Among 10 crystals of space group F-43m that contain nickel, I searched for a density of 8.962 g/cm³ within 0.200 g/cm³, running LDA in SIESTA for one candidate at a time.

Known beforehand for each candidate is its mean atomic mass:

```
candidate  mean atomic mass (u)
Co4NiCuS8                  43.9
InCoNiCu                   74.0
InNi2Cu                    73.9
NiCuAgSn                   87.2
Li2InNi                    46.8
AlNiRu2                    72.0
AlNiCu2                    53.2
Ni2CuSn                    74.9
NiCuRh4S8                  56.5
Ni2CuAg                    72.2
```

Among crystals of space group F-43m that contain nickel, a higher mean atomic mass has mostly gone with a higher density in earlier results, so the search uses that.

1. Starting with Ni2CuSn, the density comes out as 10.015 g/cm³.
2. Too high, so next a crystal with a lower mean atomic mass: AlNiRu2 (72.0 u), which gives 9.457 g/cm³.
3. That is above target. Next is NiCuRh4S8, with a lower mean atomic mass of 56.5 u. Result: 5.895 g/cm³.

Result after three runs: no hit. Based on the values so far and the search rule, the crystal being sought should have a mean atomic mass between 56.5 u and 72.0 u, but none of the untried candidates falls in that range. Closest was AlNiRu2 at 9.457 g/cm³.